**Searching crystals of three elements for a target band gap**

This page records a search among 16 crystals of three elements for a band gap of 2.44 eV (tolerance 0.20 eV). Calculations were done one by one with HSEsol in VASP. Structure relaxation was done earlier with PBEsol, and I kept those structures here. I had the mean atomic mass for every candidate beforehand. Here it is:

| candidate | mean atomic mass (u) |
|---|---|
| HfSiO4 (I4_1/amd) | 45 |
| Mg3ZnO4 (Cmmm) | 25 |
| LiAuTe (P6_3/mmc) | 111 |
| ScAlN2 (P-4m2) | 25 |
| BaZrO3 (I4/mcm) | 55 |
| YAlN2 (P3m1) | 36 |
| ScIn3O6 (R32) | 49 |
| Al3As2P (P3m1) | 44 |
| Cu3AgO2 (R-3m) | 55 |
| HfTi7N8 (P2/m) | 39 |
| Mg3ZnTe4 (Cm) | 81 |
| Ge2SnSe3 (Cm) | 83 |
| HfSn3O8 (I-42m) | 55 |
| Cd8Se5S3 (P2/m) | 87 |
| Ga3In2As5 (C2) | 81 |
| AuBiS2 (P3m1) | 118 |

I chose the next candidate using a trend from earlier results for crystals of three elements: where the mean atomic mass is higher, the band gap is mostly smaller.

The search starts at BaZrO3, whose band gap is 4.77 eV. Above the target, so I went to a higher mean atomic mass. Cd8Se5S3 (87 u) gives 0.44 eV. To bring the value up I chose Mg3ZnTe4, with a lower mean atomic mass (81 u). It gives 2.50 eV. That is close enough to 2.44 eV, so the search ends with this crystal.